**A crystal with a specified electron affinity from among sheets that contain tin**

Among 13 sheets that contain tin, we searched for one with an electron affinity of 3.0 eV, within 0.1 eV, calculating one candidate at a time with CP2K at the PBE+D3(BJ) level. Table entries below give the band gap of each candidate as known from earlier calculations.

| candidate | form | band gap (eV) |
|---|---|---|
| GeSnS4 | 2 layers | 0.878 |
| Sn3Se4S2 | 2 layers | 0.760 |
| SnSe2 | single layer | 0.747 |
| GeSn3C4 | single layer | 1.402 |
| GeSnSe4 | single layer | 0.257 |
| SnPbI4 | 2 layers | 2.184 |
| Sn3Se2S4 | 2 layers | 0.878 |
| MgSn2O3 | single layer | 2.118 |
| GeSn3S8 | 2 layers | 1.124 |
| SnC | single layer | 1.216 |
| BaSnF4 | 2 layers | 3.435 |
| Ge3SnC4 | single layer | 2.070 |
| Sn2Se3S | 2 layers | 0.689 |

Among sheets that contain tin, a larger band gap has mostly gone with a smaller electron affinity in earlier results, and the choice of candidates is guided by this.

The first candidate is Sn3Se4S2, with a calculated electron affinity of 5.3 eV.

With the result above the target, we turned to SnPbI4, whose band gap of 2.184 eV is larger, and found 3.7 eV.

As the result is too high, BaSnF4 was taken next because of its larger band gap, 3.435 eV, and it gives 2.1 eV.

The search therefore concludes without finding a suitable crystal. According to the guiding rule and the values obtained so far, the band gap of the wanted crystal should lie between 2.184 eV and 3.435 eV, but every untried candidate lies outside this window. The nearest value, 3.7 eV, was found for SnPbI4.